This section follows a search for the strain along [100] under uniaxial stress that gives CaCo2O4 (Pnma) a transverse strain of 0.140 %, within 0.020 %, the transverse strain being calculated with PBEsol in VASP. The calculations, however, can be carried out only at the settings -1, -0.5, +0.5 and +1 %, and the answer must therefore be sought among these values.

The first run, at -1 %, gives 0.248 %. It is known that a crystal that is stretched in one direction usually shrinks across it. With the current value too high, this fixes the side on which the search must continue, and the run with +0.5 % returned -0.119 %. The last two runs, joined by a straight line, suggest that the target is reached at about -0.56 %. We therefore take -0.5 %, the nearest setting, and obtain 0.131 %. With this value inside the tolerance, the search comes to an end.